Our aim is a mean nearest-neighbour distance of 2.021 Å for LaLuAl2O6 (R32), within 0.002 Å. The setting to vary is the biaxial strain in the (0001) plane, and each run is a MACE-MPA-0 calculation in MACE 0.3.16. Runs can be done at -1.2, 0, +1.2 and +2.4 %, but not at any setting in between or beyond.

The first run, at 0 %, gives 1.991 Å.
The current result is too low. Given that stretching a crystal usually moves its atoms apart, the setting +1.2 % is the sensible next step, and it yields 2.005 Å.
A linear estimate from the last two runs points to about +2.6 %. We use +2.4 %, the nearest setting we can run, and obtain 2.020 Å.
This result is close enough, so no further runs are needed.